The aim is to find which of 11 crystals that contain indium has a band gap of 1.43 eV, within 0.05 eV. The band gap is calculated for one candidate at a time with B3PW91 in PySCF. These calculations used structures relaxed in advance with PBE. The following table gives the known mean atomic mass of every candidate.

\begin{tabular}{lr}
\hline
candidate & mean atomic mass (u) \\
\hline
InSbSe2 (P3m1) & 98.63 \\
GaInN2 (P3m1) & 53.14 \\
GaInP2 (P3m1) & 61.62 \\
InCuTe2 (P-4m2) & 108.39 \\
AlGa2InAs4 (Pm) & 72.62 \\
InCuTe2 (P3m1) & 108.39 \\
In2AsP (P-4m2) & 83.88 \\
AlInAs2 (P-4m2) & 72.91 \\
AlInP2 (P-4m2) & 50.94 \\
InAs (wurtzite) & 94.87 \\
GaIn2P3 (P3m1) & 65.38 \\
\hline
\end{tabular}

For crystals that contain indium, a higher mean atomic mass has in earlier results usually been accompanied by a smaller band gap. The next candidate was selected accordingly. InCuTe2 (P3m1) is calculated first and gives 0.00 eV. To raise the result, a candidate with a lower mean atomic mass is selected: GaIn2P3 (65.38 u), giving 1.45 eV. Its value lies within the tolerance, and it is thus the crystal sought.